# The band gap across crystals that contain zirconium: finding a match

Which of 9 crystals that contain zirconium has a band gap of 0.31 eV, give or take 0.06 eV? To answer this, we calculate the band gap of one candidate after another, using PBEsol in SIESTA. The crystal structures used here had been relaxed beforehand with HSE06.

We can use the mean atomic mass, which is already known for all candidates, and which the table below lists.

| candidate | structure | mean atomic mass (u) |
|---|---|---|
| ZrHfTi2O8 | Cmmm | 41 |
| Zr2HfTiO8 | C222 | 45 |
| ZrSnS4 | P-4m2 | 56 |
| Zr2HfTiS4O4 | C2 | 50 |
| ZrTi2GeO8 | Cmmm | 32 |
| Zr2Hf2SeS7 | Cm | 70 |
| Zr2HfTiS6O2 | C2 | 53 |
| ZrTi2SiO8 | Cmmm | 29 |
| Zr2HfTiS2O6 | C2 | 47 |

The choice of candidates is guided by earlier results for crystals that contain zirconium, in which a higher mean atomic mass mostly comes with a smaller band gap.

We start with Zr2HfTiS2O6, whose band gap comes out as 1.28 eV. Because the value is above the target, we look for a higher mean atomic mass and take Zr2HfTiS6O2 (53 u). Its result is 0.75 eV. A straight line through the last two results puts the target at a mean atomic mass of about 58 u. Of the candidates left, ZrSnS4 is closest, at 56 u. It gives 0.82 eV. The rule of thumb fails for ZrSnS4, whose result lies further from the target than before. The mean atomic mass alone does not settle the matter, and we carry on. Because the value is above the target, we look for a higher mean atomic mass and take Zr2Hf2SeS7 (70 u). Its result is 0.30 eV. This is the crystal we wanted, found after four runs.